The task: find the thickness of a film with (11-20) faces at which AlWN2 (P3m1) has a surface energy of 1.70 J/m², within 0.01 J/m². We use PET-OMat-S in UPET for each run. Pick from 4.5, 6, 7.5 and 9 Å. Those are the only settings we can run.

The first run, at 7.5 Å, gives 1.55 J/m². That is too low. One run does not tell us which way to go, so we try a second setting, 9 Å. It gives 1.52 J/m².

We moved away from the target, so we go the other way. At 6 Å we get 1.56 J/m². The last step helped but did not reach the target. We go further, to 4.5 Å. It gives 1.70 J/m². That is within the tolerance, so the search stops here.